Goal: find the biaxial strain in the (001) plane at which CdSn2O5 (Cmcm) has a band gap of 3.00 eV, within 0.03 eV. We use PBE0 calculations in VASP. Structure relaxation was done with PBE prior to the calculations listed here. The data set covers -4.5, -3, -1.5 and 0 % and no other settings.

We start at −1.5 %. This gives 2.65 eV. This is too low. One run does not show which way to go, so a second run is made at −4.5 %. It gives 2.98 eV. This is close enough to 3.00 eV. The search is complete.